Among 13 crystals of three elements, we search for one with a formation energy of -0.8762 eV/atom within 0.1000 eV/atom. Candidates are computed one by one using HSE06 in the unnamed code.

The table below lists the known mean atomic mass of every candidate.

| candidate | structure | mean atomic mass (u) |
|---|---|---|
| CdSiN2 | Pna2_1 | 42.13 |
| Cu2AuSn | Amm2 | 110.69 |
| CaCuSb | P6_3/mmc | 75.13 |
| MgVO2 | C2/m | 26.81 |
| BaReF6 | R-3m | 54.69 |
| ZrTiSi | P-62m | 55.73 |
| Mg4TeS3 | Cm | 40.12 |
| GaNi5P | P4/mmm | 56.31 |
| MgGeO3 | R-3 | 28.99 |
| NiAgO2 | R-3m | 49.64 |
| Nb6CoRh | Pm-3 | 89.91 |
| Ba4SrO5 | I4/m | 71.69 |
| MnAlCu2 | Heusler | 52.25 |

Guided by earlier results for crystals of three elements, in which a higher mean atomic mass mostly accompanies a higher formation energy, the search picks candidates accordingly.

The first candidate, Ba4SrO5, gives a formation energy of -2.5836 eV/atom. Next is Nb6CoRh, whose mean atomic mass of 89.91 u is higher. Its result is -0.1256 eV/atom. From a straight line through the two latest points, the target lies near a mean atomic mass of 84.35 u. We calculate CaCuSb, at 75.13 u, and obtain -0.8118 eV/atom. This identifies the crystal sought, which concludes the search.